### Finding the pressure that sets the mean nearest-neighbour distance of Na4MnSN2 (P4/mmm)

At which pressure does the mean nearest-neighbour distance of Na4MnSN2 (P4/mmm) reach 2.2506 Å, within 0.0030 Å? Calculations with r2SCAN in VASP 6.6.1 answer this. The choice of setting is limited to 0, 1.5, 3, 4.5 and 6 GPa.

At 6 GPa, the first run gives 2.2106 Å.
The value so far is too low. We know that pressure usually brings the atoms closer together. So the next setting is 4.5 GPa. It gives 2.2212 Å.
Draw a straight line through the last two results. It meets the target near 0.3 GPa. So the next run is at 0 GPa, which gives 2.2663 Å.
A linear estimate from the last two runs gives about 1.6 GPa. The closest setting we can use is 1.5 GPa. The result is 2.2504 Å.
This is within the tolerance of the target value. We stop here after four runs.

The runs are collected in the following table, in the order they were made.

| pressure (GPa) | mean nearest-neighbour distance (Å) |
|---|---|
| 6 | 2.2106 |
| 4.5 | 2.2212 |
| 0 | 2.2663 |
| 1.5 | 2.2504 |